### Which of the crystals that contain iron has the density of states near the Fermi level I want?

Which of 15 crystals that contain iron has a density of states near the Fermi level of 0.43 states/eV per atom, within 0.03 states/eV per atom? I calculated the density of states near the Fermi level with LDA in Quantum ESPRESSO 7.5, one candidate at a time. The geometries were relaxed beforehand, using rev-vdW-DF2. Each candidate's mean atomic mass was available before the search:

```
candidate	structure	mean atomic mass (u)
LiFeH4	Cmmm	11.1
FeCl2	P-3m1	42.2
FeTe2	P6_3/mmc	103.7
FeCl2	R-3m	42.2
FeCl2	CdI2 type	42.2
NbFeSe4	P-6m2	77.4
FeTe2	CdI2 type	103.7
FeCl3	P6_3/mcm	40.5
CrFeBr4	Cm	71.2
FeI2	CdI2 type	103.2
FeCoTe2	P-4m2	92.5
Fe2SeS	P4mm	55.7
CrFeCl4	Cm	41.6
FeAgH4	Cmmm	28.0
FeClO	Pmmn	35.8
```

To pick the next candidate, I leaned on a pattern seen in earlier results for crystals that contain iron: where the mean atomic mass is higher, the density of states near the Fermi level is mostly higher as well.

The first candidate is FeTe2 (P6_3/mmc), and its density of states near the Fermi level comes out as 0.76 states/eV per atom. Since the value is too high, I chose Fe2SeS, with a mean atomic mass of 55.7 u, which is lower. The result is 0.64 states/eV per atom. The value is too high, so the next candidate has a lower mean atomic mass: FeAgH4, at 28.0 u, giving 0.51 states/eV per atom. That is too high, so next comes a crystal with a lower mean atomic mass: LiFeH4, with 11.1 u. It gives 0.42 states/eV per atom. With this, the search is over: this crystal is the one I was after.